We want to find, among 13 crystals that contain tellurium, one with a band gap of 1.826 eV, give or take 0.070 eV. I calculate the band gap with MVS in VASP for one candidate after the other. I should mention that the geometries were relaxed with HSE06 before these calculations were done.

Here are the candidates with their mean atomic masses, which are known in advance:

| candidate | structure | mean atomic mass (u) |
|---|---|---|
| AlAgTe2 | I-42d | 97.51 |
| GaCdSbTe | R3m | 107.87 |
| Ag2HgSiTe3S | Cm | 107.41 |
| AlGa2Cd3Sb3Te3 | Cm | 104.31 |
| NaAlTe2 | I-42d | 76.29 |
| Zn2GaCuTe4 | I-42m | 96.80 |
| AlAuTe2 | I-42d | 119.79 |
| AlCdSbTe | R3m | 97.19 |
| Ag3Te2C3SN3 | Cm | 57.41 |
| Ag2HgSiTe3O | Cm | 105.40 |
| Ag3TeC3S2N3 | Cm | 49.45 |
| AgTeCN | R3m | 65.37 |
| Zn2TeSe | P-4m2 | 84.33 |

Among crystals that contain tellurium, a higher mean atomic mass has mostly gone with a smaller band gap in earlier results. That helped decide which candidate to try.

The first candidate was Zn2TeSe, with a band gap of 2.506 eV.

That is too high, so the next candidate has a higher mean atomic mass: Ag2HgSiTe3O, with 105.40 u. It gave 1.321 eV.

A linear estimate from the last two results points to a mean atomic mass of about 96.42 u. I took Zn2GaCuTe4, the nearest of those left with 96.80 u, and got 1.853 eV.

Since that is close enough to 1.826 eV, this crystal is the one the search was meant to find, and the search ends after three runs.